Finding the share of Zn replaced by Ni at which ZnPt (P4/mmm) reaches a target lattice parameter a

At which share of Zn replaced by Ni does the lattice parameter a of ZnPt (P4/mmm) reach 4.0504 Å, within 0.0100 Å? Runs with MACE-MPA-0 in MACE 0.3.16 answer this. The available settings are 0, 33.3, 66.7 and 100 %. No other setting can be run.

First, 33.3 %: the run gives 3.9994 Å. The value is too low. One run gives no direction, so the next run is at 0 %, giving 4.0557 Å.

That result is within the tolerance, and the search stops after two runs. By interpolation between runs, the exact value 4.0504 Å corresponds to about 3.1 %.